I ask which of 12 crystals that contain magnesium has a minimum direct gap of 2.95 eV, within 0.10 eV, and calculate the minimum direct gap for one candidate at a time with PBEsol+D3(BJ) in SIESTA. The structures used here had been relaxed beforehand with PBEsol, not with the method of the calculations themselves. Known beforehand is the mean atomic mass of each candidate. It is listed here.

| candidate | structure | mean atomic mass (u) |
|---|---|---|
| MgCdSn2O6 | R3 | 47 |
| La2MgSnO6 | P4/mmm | 52 |
| MgZnCd3Te5 | R3m | 106 |
| MgAl2C2 | P-3m1 | 20 |
| MgZn5O6 | R3 | 37 |
| MgSe | wurtzite | 52 |
| Mg3ZnO4 | C2/m | 25 |
| MgSnBi2O6 | P4/mmm | 66 |
| Mg4ZnSnO6 | P2/m | 31 |
| Mg2SiSnN4 | I-4 | 31 |
| MgS | rock salt | 28 |
| Mg2Al3InO8 | Cm | 27 |

Among crystals that contain magnesium, a higher mean atomic mass has mostly gone with a smaller minimum direct gap in earlier results. I let this guide which candidate to try. For MgZn5O6, the first candidate, the result is 1.23 eV. That is too low, so I turn to a crystal with a lower mean atomic mass: MgAl2C2, whose mean atomic mass is 20 u. It gives 2.92 eV. This crystal fits 2.95 eV, and it ends the search after two runs.